**The pressure at which PbSe (CsCl type) reaches the density I was after**

At which pressure does the density of PbSe (CsCl type) come to 9.3 g/cm³, within 0.1 g/cm³? I tried to answer this with HSE06 calculations in the unnamed plane-wave code. I could only run the calculations at 0, 2, 4 and 6 GPa, so the answer has to come from those settings.

I started at 0 GPa and got 9.0 g/cm³. So far the value was too low. It is well established that pressure raises the density, so the next setting to try was 4 GPa, and it gave 9.6 g/cm³. Drawing a straight line through the last two results, I expect the target near 2.0 GPa. I ran the closest available setting, 2 GPa, and got 9.3 g/cm³. Since this is within the tolerance, there was no need for another run.